## Finding the strain along [100] under uniaxial stress that gives LiAuIr (Imma) a chosen volume per atom

For LiAuIr (Imma) we are looking for the strain along [100] under uniaxial stress that gives a volume per atom of 17.582 Å³, with a tolerance of 0.020 Å³. The calculations use PET-OMat-S in UPET 0.3.1. The list of possible settings is short: -3.6, -2.4, -1.2 and 0 %. Nothing outside that list can be run.

The first run is at −1.2 %, and it gives 17.804 Å³.

The result is too high. It helps to recall that stretching a crystal usually gives it more volume. Following that, we try −2.4 %, which gives 17.692 Å³.

Putting a straight line through the last two results puts the target at roughly −3.6 %. The closest setting is −3.6 %, and there we get 17.574 Å³.

That is within the tolerance, and the search stops after three runs.